At which pressure does ZnBe2Al2Ni (Pm) attain a density of 4.41 g/cm³, within 0.02 g/cm³? The question was addressed by a series of PBE calculations in VASP 6.6.1. Calculations are available only at 0, 4, 8 and 12 GPa.

Starting at 0 GPa gave 4.08 g/cm³.

As the result is too low and pressure raises the density, the search was moved accordingly. With 8 GPa, 4.41 g/cm³ was obtained.

The required value of 4.41 g/cm³ is reproduced within the tolerance. No further settings were tried.